**Target elastic constant C44 among crystals of the CsCl type**

The elastic constant C44 was to come to 47 GPa, within 2 GPa, for one of 11 crystals of the CsCl type. The candidates were calculated singly with SevenNet-0 in SevenNet.

Earlier calculations had already given the formation energy of every candidate. These values are listed below.

<table>
<tr><th>candidate</th><th>formation energy (eV/atom)</th></tr>
<tr><td>CuPd</td><td>-0.13</td></tr>
<tr><td>ThGd</td><td>0.12</td></tr>
<tr><td>TiRu</td><td>-0.79</td></tr>
<tr><td>CdAg</td><td>-0.05</td></tr>
<tr><td>LiAg</td><td>-0.22</td></tr>
<tr><td>AlRu</td><td>-0.69</td></tr>
<tr><td>ZrRh</td><td>-0.74</td></tr>
<tr><td>GaIr</td><td>-0.41</td></tr>
<tr><td>ZrRu</td><td>-0.62</td></tr>
<tr><td>HfRu</td><td>-0.79</td></tr>
<tr><td>AlIr</td><td>-0.95</td></tr>
</table>

The choice was guided by earlier results for crystals of the CsCl type, in which a higher formation energy mostly went with a lower elastic constant C44.

For ZrRu, the first candidate, the elastic constant C44 came out as 30 GPa. The value was below the target. A lower formation energy was needed, and AlIr, at -0.95 eV/atom, gave 46 GPa. This was the crystal that was sought, and the search stopped after two runs.